The task is to find the pressure at which ZnSiN2 (R3m) has a maximum zone-centre phonon frequency without LO shift of 1051 cm⁻¹, within 2 cm⁻¹, using PBE+D3(BJ) in Quantum ESPRESSO. Calculations are available only at 0, 3, 6 and 9 GPa.

The search starts at 3 GPa, which gives 1025 cm⁻¹.

The value is too low. With one run the direction is unknown, so a second is made at 0 GPa, giving 1010 cm⁻¹.

A linear estimate from the last two runs puts the target near 8.2 GPa. The closest available setting is 9 GPa, which gives 1051 cm⁻¹.

The search therefore ends, since the result is within the tolerance.